**Adjusting share of Cl replaced by I to obtain a given volume per atom for CsSrCl3 (P1)**

I want to find the share of Cl replaced by I at which CsSrCl3 (P1) has a volume per atom of 54.8 Å³, within 0.8 Å³. For this, I run PBE calculations in CP2K 2026.2. I can run the calculations only at the following settings: 0, 33.3, 66.7 and 100 %.

I start at 33.3 %. The result is 44.1 Å³. The value is too low, but I do not yet know the direction. At 0 %, I obtain 37.9 Å³.

Drawing a straight line through the last two runs puts the target at roughly 91 %. I take 100 %, the nearest available, and get 54.7 Å³. The result lies within the tolerance. I end the search after three runs.